Using PET-OMAD-S in UPET, we searched for the pressure that brings the mean nearest-neighbour distance of MgTe (P6_3/mmc) to 2.733 Å, with a tolerance of 0.007 Å. The set of settings we were able to run comprises 0, 2, 4, 6 and 8 GPa and nothing else.

A first run at 8 GPa yielded 2.679 Å. The value obtained so far was too low, and since pressure usually brings the atoms closer together, the search moved to 6 GPa, which gave 2.707 Å. A straight line through the last two runs reaches the target at about 4.1 GPa. The nearest available setting is 4 GPa, and the run there gave 2.735 Å. The result matches the target of 2.733 Å within the tolerance, and with three runs made the search was finished.